The density of crystals of the Cu3Au type: a search for a target value

We seek, among 11 crystals of the Cu3Au type, a crystal with a density of 14.517 g/cm³. A deviation of 0.300 g/cm³ is accepted. Each candidate is calculated separately with PET-OMat-S, using UPET 0.3.1. We already know the mean atomic mass of all candidates. It is listed below.

| candidate | mean atomic mass (u) |
|---|---|
| Ni3Sn | 73.70 |
| Ni3Ge | 62.18 |
| Zr3Cu | 84.30 |
| Pd3Ge | 97.97 |
| Ni3Si | 51.04 |
| CuPd3 | 95.70 |
| YPb3 | 177.63 |
| Co3W | 90.16 |
| PtRh3 | 125.95 |
| LuGa3 | 96.03 |
| GaAu3 | 165.16 |

Earlier results for crystals of the Cu3Au type show a pattern. Those with a higher mean atomic mass mostly have a higher density. This guides the choice of candidates.

The starting candidate is Ni3Ge. The value obtained is 9.090 g/cm³.

The value is too low. A higher mean atomic mass is called for, so PtRh3 comes next (125.95 u). The result is 14.517 g/cm³.

The search is complete after two runs. This is the crystal sought.